At which share of K replaced by Rb does the volume per atom of K2SnI6 (P2_1/c) reach 44.439 Å³, within 0.090 Å³? Calculations with r2SCAN in VASP 6.6.1 answer this. The available settings are 0, 25, 50, 75 and 100 %. Runs at other settings are not possible.

Starting at 50 %, the result is 43.693 Å³. To find the direction from a result that is too low, a second run is made at 75 %, giving 44.104 Å³. A straight line through the last two runs reaches the target at about 95 %. The nearest available setting, 100 %, gives 44.435 Å³. The tolerance is met, which completes the search after three runs.